Finding the strain along [100] under uniaxial stress that gives Al2GaB2As5 (Imm2) a target maximum zone-centre phonon frequency without LO shift

The aim is to find the strain along [100] under uniaxial stress that brings the maximum zone-centre phonon frequency without LO shift of Al2GaB2As5 (Imm2) to 618.54 cm⁻¹, within 0.70 cm⁻¹. Each run is a PBEsol calculation in the unnamed code. For reference, the available settings are -3, -2, -1 and 0 %, and no others.

The first run, at 0 %, gives 604.36 cm⁻¹. Since the first run already used the outermost setting and fell short, only one side of the range is left to try. With −2 %, the value comes out at 613.45 cm⁻¹. A straight line through the last two runs reaches the target at about −3.1 %. The nearest available setting is −3 %, which gives 618.23 cm⁻¹. The result meets the target within the tolerance, which ends the search after three runs.

Each run mentioned above is listed here, from first to last.

| strain (%) | max. phonon at Γ, no LO shift (cm⁻¹) |
|---|---|
| 0 | 604.36 |
| −2 | 613.45 |
| −3 | 618.23 |